For 8 crystals that contain aluminium, the aim was to find one with a Young's modulus of 67.27 GPa, within 6.00 GPa. The Young's modulus was obtained one candidate at a time, with PET-OMat-S+D3(BJ) in UPET 0.3.1. Earlier calculations have already provided the formation energy of every candidate. These values are listed here:

| candidate | formation energy (eV/atom) |
|---|---|
| Al3InSbAsP2 (Pm) | −0.279 |
| AlGaIn3AsP4 (Cm) | −0.281 |
| AlGa4InN6 (R3) | −0.657 |
| Al3GaRu2 (C2) | −0.620 |
| AlInP2 (P-4m2) | −0.368 |
| Al2InAs2N (I-4m2) | −0.353 |
| AlInSbAs (Pm) | −0.127 |
| AlGa2SbP2 (Cm) | −0.303 |

For crystals that contain aluminium, a higher formation energy has been found in earlier results to go mostly with a lower Young's modulus. The choice was guided by this.

The search was started with AlInP2, which gave 94.78 GPa. Too high a result was obtained, and the next candidate, AlGa2SbP2, was picked for its higher formation energy of −0.303 eV/atom. Its result is 101.61 GPa. For AlGa2SbP2, the result went the wrong way, which shows that the formation energy does not decide everything. The search was continued from there. To bring the result down, Al3InSbAsP2 was taken next, as its formation energy of −0.279 eV/atom is higher. It gave 87.81 GPa. The result exceeded the target, and AlInSbAs, whose formation energy was −0.127 eV/atom, was chosen for its higher formation energy. It gave 66.30 GPa. This crystal is therefore the one that was looked for, and the search was ended there.